Locating the pressure that yields a desired lattice parameter b for Hf2TiMoO8 (Pmm2)

The aim is a lattice parameter b of 6.827 Å (tolerance 0.006 Å) for Hf2TiMoO8 (Pmm2), to be reached by varying the pressure. Calculations use LDA in VASP. Calculations are available only at 0, 4, 8 and 16 GPa.

We start at 0 GPa and obtain 6.956 Å. The value obtained so far is too high. It is known that pressure usually shortens the lattice parameters, so the search moves to 4 GPa and obtains 6.920 Å.

From a straight line through the last two runs, the target lies near 14.3 GPa. Running at the nearest setting, 16 GPa, yields 6.831 Å. No further adjustment is required, as this result meets the tolerance.

The complete sequence of runs is given in the table below.

```json
[
  {"pressure (GPa)": 0, "b (Å)": 6.956},
  {"pressure (GPa)": 4, "b (Å)": 6.920},
  {"pressure (GPa)": 16, "b (Å)": 6.831}
]
```